For BP (wurtzite), the pressure is varied until the maximum zone-centre phonon frequency without LO shift is 845 cm⁻¹ within 1 cm⁻¹. Each run is a PET-OMat-S+D3(BJ) calculation in UPET. The settings open to us are limited to 0, 1.5, 3 and 6 GPa.

Run one is at 3 GPa and gives 833 cm⁻¹. Too low. With one point the direction is unknown, so the next run is at 0 GPa, giving 820 cm⁻¹. The last two runs give a linear estimate of about 5.8 GPa. Nearest available: 6 GPa, with 845 cm⁻¹. The search ends with this run, as the result lies within the tolerance.

Runs described so far, listed in the order made:

| pressure (GPa) | max. phonon at Γ, no LO shift (cm⁻¹) |
|---|---|
| 3 | 833 |
| 0 | 820 |
| 6 | 845 |